**Band gap of crystals with the half-Heusler structure and selection of a candidate**

This search concerns 15 crystals with the half-Heusler structure, of which one with a band gap within 0.05 eV of 0.38 eV is to be found. Each candidate is evaluated separately in GPAW with SCAN. All structures were relaxed beforehand with PBEsol, and these geometries were kept for the present calculations.

The candidates and their previously known mean atomic masses are as follows.

| candidate | mean atomic mass (u) |
|---|---|
| VNiSi | 45.9 |
| TaCoSn | 119.5 |
| ZrNiSn | 89.5 |
| VPtSi | 91.4 |
| VCoSn | 76.2 |
| AlGaAu | 97.9 |
| ScNiSb | 75.1 |
| LuNiSb | 118.5 |
| TiPtSn | 120.6 |
| AlCuRu | 63.9 |
| NbCoSn | 90.2 |
| TiNiSb | 76.1 |
| TiNiSn | 75.1 |
| VRuSi | 60.0 |
| AlCuAg | 66.1 |

For crystals with the half-Heusler structure, earlier results indicate that the band gap is mostly larger where the mean atomic mass is higher. The candidates are chosen on this basis.

A first calculation for AlCuAg gave a band gap of 0.00 eV.

Being below the target, the result points to a higher mean atomic mass. For NbCoSn (mean atomic mass 90.2 u), the calculation gave 1.20 eV.

Since the value was above the target, ScNiSb was tried next, with a lower mean atomic mass of 75.1 u. The result was 0.38 eV.

The target of 0.38 eV is thereby met within the tolerance, and this crystal is identified as the one sought.